Calculations with PBEsol, run in VASP, are used to locate the biaxial strain in the (001) plane at which the mean nearest-neighbour distance of AlGa3P2N2 (Cmm2) comes to 2.0869 Å, with a tolerance of 0.0010 Å. Calculations are available at 0, +1.2, +2.4 and +3.6 % and at no other settings.

The first run, at 0 %, gives 2.0697 Å. With the current result too low, the next step follows from the fact that stretching a crystal usually moves its atoms apart. That step is +1.2 %, and its value is 2.0785 Å. Drawing a straight line through the two latest points, one expects the target at roughly +2.3 %. At +2.4 %, the nearest setting available, the calculation gives 2.0875 Å. With this result inside the tolerance, the search stops here, having taken three runs.